Among 9 crystals that contain palladium, we look for one whose volume per atom is 9.9 Å³, to within 0.2 Å³. Each candidate is calculated in turn with PET-OMat-S, using UPET.

The following table lists the known mean atomic mass of every candidate.

| candidate | structure | mean atomic mass (u) |
|---|---|---|
| Mn2Ni5Pd | Pmmm | 63.72 |
| ZnAl3Pd12 | P4/mmm | 88.96 |
| CaHfPd10 | P6/mmm | 106.90 |
| HfPdSn | half-Heusler | 134.54 |
| ZnBe4Pd | F-43m | 34.64 |
| CoCuPdSn | P3m1 | 86.90 |
| NiPdPt2 | Pmmm | 138.82 |
| Pd2Ir2SiGe | P-6m2 | 116.33 |
| Mn3CoNiPd | P4mm | 64.81 |

Earlier results for crystals that contain palladium show that those with a higher mean atomic mass mostly have a larger volume per atom. This guides the choice of the next candidate. We begin with Mn2Ni5Pd and obtain 11.9 Å³. Too high. Following the rule of thumb, we choose ZnBe4Pd, whose mean atomic mass of 34.64 u is lower, and find 9.8 Å³. The result meets the target of 9.9 Å³ within the tolerance, and this crystal is the one sought.